Calculations with HSE06 in VASP 6.6.1 are made, one candidate after another, to find which of 14 crystals of space group P-6m2 reaches a band gap of 1.71 eV within 0.10 eV.

Listed below is the mean nearest-neighbour distance of each candidate, as found in earlier calculations.

| candidate | mean nearest-neighbour distance (Å) |
|---|---|
| CsZnP | 2.84 |
| Al2SbAs | 2.69 |
| CsZnAs | 2.92 |
| CuAgBi2O4 | 2.05 |
| SiGe | 2.39 |
| AlGaAg2O4 | 2.00 |
| ZnCdO2 | 2.14 |
| TaNbC2 | 2.22 |
| Mg5HgO6 | 2.06 |
| Ga2CuAgO4 | 1.96 |
| Mg5ZnO6 | 2.01 |
| Mg5CdO6 | 2.06 |
| Sc2CuAgO4 | 2.00 |
| HgPb5Se2S4 | 2.84 |

For crystals of space group P-6m2, previous results indicate that the band gap is mostly smaller where the mean nearest-neighbour distance is larger. The choice of the next candidate is based on this trend.

The first candidate is Al2SbAs, for which the band gap comes out as 0.00 eV.

A smaller mean nearest-neighbour distance is called for, as the last value was too low. For TaNbC2, with a mean nearest-neighbour distance of 2.22 Å, the calculation gives 0.00 eV.

Since the value is too low, Ga2CuAgO4 is calculated next, its mean nearest-neighbour distance (1.96 Å) being smaller. The result is 1.71 eV.

This crystal is the one sought, and the search concludes after three runs.